**Setting the mean nearest-neighbour distance of ZnHgCl4 (single layer) by varying the strain along the line at right angles to a shortest lattice vector under uniaxial stress**

Calculations with MACE-MPA-0+D3(BJ) in MACE are used to find a strain along the line at right angles to a shortest lattice vector under uniaxial stress for ZnHgCl4 (single layer). At that setting, the mean nearest-neighbour distance should equal 2.549 Å within 0.001 Å. Calculations are available only at the following settings: 0, +0.75, +1.5 and +3 %.

The first setting is 0 %. It gives 2.527 Å. The current value is too low. We recall that stretching a crystal usually moves its atoms apart. This points to +1.5 % as the next setting, and the calculation gives 2.544 Å. The direction was correct, yet the target was not reached. We continue to +3 %. The result is 2.549 Å. This lies within the tolerance of the target, so the search ends.